The aim is to find which of 13 crystals of space group Cm that contain nitrogen has a band gap of 0.7 eV, within 0.1 eV. The band gap is calculated with PBE in CP2K, one candidate at a time. The calculations use structures relaxed with PBEsol. For all candidates, the mean atomic mass is known beforehand:

```
candidate    mean atomic mass (u)
ScAl2In3N6                     44
ScAl3N4                        23
Y3ScSi6N8O6                    29
Ga2InN3                        49
Cr2WMo5N8                      55
YSc2AlGaN5                     35
HfSi3Ge2N8                     37
TaNb2N3                        68
HfZnAl4N6                      36
Hf2Ti3C2N3                     57
Al3Ga2P4N                      36
ScIn3N4                        56
Ta5NbN6                        90
```

Earlier results for crystals of space group Cm that contain nitrogen show that those with a higher mean atomic mass mostly have a smaller band gap, which guides the choice.

First, ScAl3N4 is calculated: 3.7 eV. To lower the result, TaNb2N3 is chosen for its higher mean atomic mass of 68 u. It gives 0.0 eV. By a straight line through the two latest results, the target lies near a mean atomic mass of 59 u. Hf2Ti3C2N3, at 57 u, is nearest and gives 0.0 eV. Too low, so we move to a lower mean atomic mass: Ga2InN3, with 49 u, gives 0.8 eV. This is within tolerance of the target, 0.7 eV, so this crystal is the one sought. The search took four runs.